We search 9 crystals of space group I-4m2 for an elastic constant C11 of 64.9 GPa within 10.0 GPa, computing one candidate at a time with PET-OMAD-S in UPET.

We start from known values. The next table gives the volume per atom of each candidate from earlier work.

| candidate | volume per atom (Å³) |
|---|---|
| TaWMo2Si8 | 13.6 |
| BaGaCuP2 | 19.8 |
| NbWMo2Si8 | 13.6 |
| Cd3TeS2 | 27.6 |
| In2BP3 | 20.0 |
| In3P2N | 21.7 |
| Al3SbAs2 | 24.9 |
| Cd3Te2S | 30.8 |
| VWMo2Si8 | 13.1 |

Among crystals of space group I-4m2, those with a larger volume per atom mostly have a lower elastic constant C11 in earlier results, and this guides our choice. The search begins with NbWMo2Si8. The calculation yields an elastic constant C11 of 402.3 GPa. The value is too high. Next is Cd3TeS2, whose volume per atom of 27.6 Å³ is larger, and the result is 80.9 GPa. To bring the value down, you take Cd3Te2S, with a larger volume per atom (30.8 Å³), and obtain 69.9 GPa. That matches the target of 64.9 GPa, and the search ends after three runs.